**Looking through crystals that contain indium for a given Young's modulus**

Let's find which of 8 crystals that contain indium reaches a Young's modulus of 71.14 GPa, within 4.00 GPa. The Young's modulus of each candidate comes from SevenNet-l3i5 in SevenNet 0.13.0, one at a time.

Each candidate's mean nearest-neighbour distance is already known from earlier calculations, and the table shows them.

| candidate | structure | mean nearest-neighbour distance (Å) |
|---|---|---|
| MgTiInC | P-6m2 | 2.408 |
| Al2InAs3 | P3m1 | 2.517 |
| ScInO3 | R-3 | 2.098 |
| AlGaIn4As6 | Cm | 2.552 |
| Al5InSb2As4 | C222 | 2.556 |
| Al2In4As3N3 | Cm | 2.167 |
| LuAl4In3O12 | R3 | 1.950 |
| ScInSiGeO7 | P1 | 1.768 |

Earlier results for crystals that contain indium show that those with a larger mean nearest-neighbour distance mostly have a lower Young's modulus. That gives us a way to choose the next candidate.

For the first run we take Al5InSb2As4 and get 64.16 GPa. Too low. We go to a smaller mean nearest-neighbour distance and take Al2InAs3, whose mean nearest-neighbour distance is 2.517 Å. That gives 73.14 GPa. So this crystal is the match, and the search ends after two runs.